Finding a target net spin moment per atom outside the frozen 4f shells among crystals that contain iron

The task is to find, among 12 crystals that contain iron, a crystal whose net spin moment per atom outside the frozen 4f shells is 1.572 μB within 0.060 μB. I run PBE in VASP for one candidate after another. Earlier calculations give the volume per atom for each candidate, as listed here.

```
candidate,volume per atom (Å³)
Er2Fe2CoCu (Amm2),15.7
Sm3AlFeS7 (P6_3),21.3
ErTiFe8Co3 (Imm2),12.8
BaNd2FeS5 (I4/mcm),23.3
Tm3V2Fe2 (Pbcm),19.5
Pr2Fe2Pt6P (Amm2),18.1
Sm2Ga2Fe15 (R-3m),13.6
ErV4Cr4Fe4 (I4/mmm),13.1
SmErFe17C2 (Cm),12.6
TmFe2Co4Sn6 (Immm),16.9
Nd2Fe13Co4B2 (C2/m),13.0
Ho2TmAl8Fe3 (Immm),17.6
```

In earlier results for crystals that contain iron, the volume per atom and the net spin moment per atom outside the frozen 4f shells mostly move in opposite directions: a larger volume per atom usually means a smaller net spin moment per atom outside the frozen 4f shells. I let this guide the search. I begin the search with ErV4Cr4Fe4 and obtain 0.168 μB. I need a higher value, so I go to a crystal with a smaller volume per atom. For SmErFe17C2, with 12.6 Å³, I get 1.696 μB. I need a lower value, so I go to a crystal with a larger volume per atom. For Nd2Fe13Co4B2, with 13.0 Å³, I get 1.584 μB. It matches the target of 1.572 μB within the tolerance, so this is the crystal I was looking for.